**Controlling the lattice parameter a of MgCdSn2O6 (R3) with the pressure: a worked exercise**

Our target is a lattice parameter a of 5.387 Å for MgCdSn2O6 (R3), with a tolerance of 0.004 Å. The quantity to vary is the pressure. Calculations are done with MACE-MPA-0 in MACE. The allowed settings are 0, 3, 6 and 9 GPa, and no others.

Start with a run at 3 GPa. This gives 5.409 Å. Physics helps here: pressure usually shortens the lattice parameters. The current value is too high. So we move to 9 GPa. Its result is 5.362 Å. A straight line through the last two runs reaches the target at about 5.8 GPa. The nearest available setting is 6 GPa. It gives 5.384 Å. This lies within the tolerance, so we are done.